Using r2SCAN+rVV10 in VASP, the band gap is calculated for one candidate after another, in order to find which of 10 crystals that contain barium reaches 2.10 eV within 0.10 eV. The geometries used here come from a relaxation carried out beforehand with r2SCAN. Already known for all candidates is the mean atomic mass, listed in the table below.

```
candidate                  mean atomic mass (u)
Ba3Al3SiGe2 (R32)                         74.03
Ba3ZrTi2O9 (Pmm2)                         49.53
BaCdAsF (P4/nmm)                          85.92
Ba3TiSn2O9 (P4/mmm)                       56.08
Ba2Cu2CS (P-6m2)                          74.30
Ba2HfPbO6 (P4/mmm)                        75.63
BaTaO3 (cubic perovskite)                 73.26
Ba3Ti2SnO9 (Cmmm)                         51.36
Ba2ZrPbO6 (P4/mmm)                        66.91
Ba2TiPbO6 (P4/mmm)                        62.57
```

Among crystals that contain barium, the band gap has in earlier results mostly fallen as the mean atomic mass rises, and the search is guided accordingly.

1. The first crystal calculated is Ba2TiPbO6, with a result of 0.45 eV.
2. Since the value is too low, a candidate with a lower mean atomic mass is chosen, namely Ba3ZrTi2O9 (49.53 u). The calculation gives 2.54 eV.
3. The last two results, joined by a straight line, point to a mean atomic mass of about 52.28 u. The nearest candidate left is Ba3Ti2SnO9 (51.36 u), which gives 2.69 eV.
4. For Ba3Ti2SnO9, the result moved in the wrong direction, which shows that the mean atomic mass is not the sole guide. The search is continued. As the value exceeds the target, the next candidate should have a higher mean atomic mass. This is Ba3TiSn2O9, at 56.08 u, which gives 2.08 eV.

This lies within the tolerance, and the crystal is accordingly the one sought.